Setting the band gap of La2SeO2 (P-3m1) through the choice of strain along [0001] under uniaxial stress

For La2SeO2 (P-3m1), which strain along [0001] under uniaxial stress brings the band gap to 2.29 eV, within 0.01 eV? Each trial is a PBEsol calculation in FLEUR MaX-R8.1. The available settings are 0, +0.75, +1.5 and +2.25 %. There are no runs at any other setting.

The first calculation, at 0 %, yields 2.35 eV. Too high at an extreme setting means the search can only move one way. The next run uses +0.75 % and returns 2.29 eV. That is close enough to 2.29 eV, within the tolerance, so the search ends after two runs.